In-plane stress of SiGe (P-3m1) as a function of biaxial strain in the (0001) plane

The goal is an in-plane stress of -2.33 GPa for SiGe (P-3m1), within 0.50 GPa. The setting varied is the biaxial strain in the (0001) plane. Calculations use Tersoff in LAMMPS. Only the settings -2.4, -1.2, +1.2 and +2.4 % are available for runs.

The first run is at -2.4 %. It gives -5.14 GPa. The value so far is too low. Since more stretching needs more tensile stress, the next setting is taken from the side this points to. That setting is +1.2 %. It gives 2.31 GPa.

The last two results define a straight line. This line meets the target at about -1.0 %. The next run uses the nearest setting, -1.2 %, and gives -2.49 GPa. This meets the tolerance. The workflow ends the search.

The runs described above are listed below in chronological order.

```
strain (%)  in-plane stress (GPa)
-2.4                        -5.14
1.2                          2.31
-1.2                        -2.49
```